The aim is to find, among 10 crystals that contain chromium, one with a maximum atomic spin moment of 2.4 μB, within 0.1 μB. We calculate the maximum atomic spin moment for one candidate at a time with AM05 in VASP 6.6.1. For the structures, we relied on a prior relaxation with PBEsol. Here is the density of states near the Fermi level for each candidate, taken from earlier calculations.

\begin{tabular}{lr}
\hline
candidate & DOS within 0.2 eV of the Fermi level (states/eV per atom) \\
\hline
CrWCN (I-4m2) & 0.660 \\
CaY2CrO6 (R-3) & 0.563 \\
ZrTi3CrN5 (I4mm) & 0.373 \\
Nb2CrCN2 (Immm) & 0.489 \\
CrFeTe2 (P-3m1) & 0.500 \\
Ti3CrMoN5 (I4mm) & 0.445 \\
Cr2Se3 (R-3) & 0.168 \\
Cr2Te3 (R-3) & 0.351 \\
CrMo2N (P6\_3/mmc) & 1.067 \\
HfNbCrN3 (P3m1) & 0.366 \\
\hline
\end{tabular}

In earlier results for crystals that contain chromium, the ones with a higher density of states near the Fermi level have mostly had a smaller maximum atomic spin moment. We use this to pick the next candidate. The first candidate is CaY2CrO6, with a maximum atomic spin moment of 1.9 μB. Since that is too low, we pick Cr2Te3, whose density of states near the Fermi level is lower at 0.351 states/eV per atom. Its result is 2.8 μB. A straight line through the last two results puts the target at a density of states near the Fermi level of about 0.445 states/eV per atom. Of the crystals left, Ti3CrMoN5 comes nearest (0.445 states/eV per atom) and gives 2.2 μB. A linear estimate from the last two results points to a density of states near the Fermi level of about 0.414 states/eV per atom. The closest remaining candidate is ZrTi3CrN5, at 0.373 states/eV per atom, and it gives 2.4 μB. That matches the target of 2.4 μB, so the search ends here.